The question addressed was which of 14 crystals that contain molybdenum would have an elastic constant C11 of 119.75 GPa with a tolerance of 10.00 GPa. Calculations with rev-vdW-DF2 in CP2K 2026.2 were performed on one candidate at a time. Values of the mean nearest-neighbour distance for each candidate were available from earlier calculations and are listed in the following table.

```
candidate	structure	mean nearest-neighbour distance (Å)
TaMoSe4	P-6m2	2.5802
MoTe2	P6_3/mmc	2.7551
WMoTe4	P-6m2	2.7568
NbMoSe3S	P3m1	2.5365
WMoSe4	P-6m2	2.5509
TaW2Mo	F-43m	2.7622
MoSnS4	P-6m2	2.5337
MoSeS	P-3m1	2.4711
TaMoS4	P-6m2	2.4424
MoSeS	P3m1	2.4836
HfMoS4	P-6m2	2.4819
TaMoSe2S2	P-6m2	2.5100
TiMoN2	P4/mmm	2.1421
MoS2	P6_3/mmc	2.4166
```

Earlier work on crystals that contain molybdenum had shown a general tendency for a larger mean nearest-neighbour distance to accompany a lower elastic constant C11, and the search followed this tendency.

1. For TaMoSe2S2, the first candidate, the calculated elastic constant C11 was 188.06 GPa.
2. To lower the result, a candidate with a larger mean nearest-neighbour distance was selected, namely TaMoSe4 (2.5802 Å). It gave 163.09 GPa.
3. By a linear estimate from the two latest results, the target corresponds to a mean nearest-neighbour distance of about 2.7020 Å. The closest remaining candidate, MoTe2 at 2.7551 Å, yielded 120.72 GPa.

The crystal was therefore the one sought, and the search concluded.